We had 12 crystals of two elements and wanted one with a maximum zone-centre phonon frequency without LO shift of 248 cm⁻¹, give or take 20 cm⁻¹. Each candidate took its own r2SCAN+rVV10 calculation in VASP, one after the other. The mean atomic mass of every candidate was already known and was listed as follows.

```
candidate	structure	mean atomic mass (u)
GeSe	R3m	76
InAs	wurtzite	95
NbO2	R-3m	42
WSi2	I4/mmm	80
GeC	P6_3/mmc	42
SiS2	Ibam	31
MgSc	CsCl type	35
RbI	rock salt	106
Ca2N	R-3m	31
SnSe	Cmcm	99
NbN	rock salt	53
In2S3	R-3m	65
```

Earlier work on crystals of two elements had shown that a higher mean atomic mass mostly meant a lower maximum zone-centre phonon frequency without LO shift, so we chose accordingly.

First up was NbN. Its maximum zone-centre phonon frequency without LO shift was 390 cm⁻¹. Since the result was above the target, we moved to a higher mean atomic mass and took GeSe (76 u), which gave 171 cm⁻¹. Joining the last two results with a straight line, we put the target at a mean atomic mass of roughly 68 u. We took In2S3, the closest one left at 65 u, and got 297 cm⁻¹. So this is where the search ended. From the results so far and the rule we followed, the crystal we wanted should have had a mean atomic mass between 65 u and 76 u, but none of the untried candidates fell in that range. The closest we got was In2S3, at 297 cm⁻¹, and that was after three runs.